LaYAl2O6 (I-42m): adjusting strain along [100] under uniaxial stress to obtain a required band gap

The aim is to find the strain along [100] under uniaxial stress at which LaYAl2O6 (I-42m) attains a band gap of 3.39 eV (tolerance 0.02 eV). Calculations with PBE in SIESTA 5.4.2 are used to answer this. The structures used here are those obtained from an earlier relaxation with PBEsol. The admissible settings are limited to -3.6, -2.4, -1.2 and 0 %.

A first calculation is made at −2.4 %, with the result 3.50 eV. Since the value is too high and the direction is not yet known, −1.2 % is tried next. The result is 3.60 eV.

From the last two runs, a linear estimate puts the target at approximately −3.7 %. The nearest setting that can be used is −3.6 %, which gives 3.38 eV. The target is thereby reached within the tolerance, which ends the search after a total of three runs.